We search 12 crystals that contain gallium for a band gap of 0.79 eV, within 0.10 eV. Each candidate is calculated in turn with r2SCAN+D3(BJ)-ATM in the unnamed plane-wave code. The geometries come from an earlier relaxation with PBE. For all candidates, the mean atomic mass is known in advance. It is given below.

| candidate | mean atomic mass (u) |
|---|---|
| Ga2AsN (R3m) | 57.09 |
| Al7Ga2InP10 (Pm) | 37.64 |
| Ga3As2P (Imm2) | 65.00 |
| Al2GaIn2P5 (Pm) | 50.82 |
| Ca3Al2GaSb (Imm2) | 52.24 |
| MgZn5Al3GaO12 (Cm) | 31.54 |
| Mg3Zn3Al3GaO12 (Cm) | 27.81 |
| Mg5ZnAl3GaO12 (Cm) | 24.07 |
| AlGaIn3P5 (Pm) | 59.60 |
| Mg6Al3GaO12 (Cm) | 22.20 |
| GaIn4P5 (R3m) | 68.39 |
| Al2Ga3AsP4 (R3m) | 46.20 |

Among crystals that contain gallium, earlier results link a higher mean atomic mass to a smaller band gap in most cases. This guides the search. First comes MgZn5Al3GaO12. Its result is 2.28 eV. Too high. The next candidate should have a higher mean atomic mass. Al2GaIn2P5, at 50.82 u, gives 1.60 eV. This lies above the target. We therefore try AlGaIn3P5, whose mean atomic mass is higher, at 59.60 u. Its result is 1.13 eV. By a straight line through the last two results, the target needs a mean atomic mass of about 65.95 u. We pick Ga3As2P, whose mean atomic mass of 65.00 u is closest. It gives 1.08 eV. The value exceeds the target. A higher mean atomic mass is called for. GaIn4P5 has 68.39 u and gives 0.74 eV. This meets the target of 0.79 eV, so the search ends here.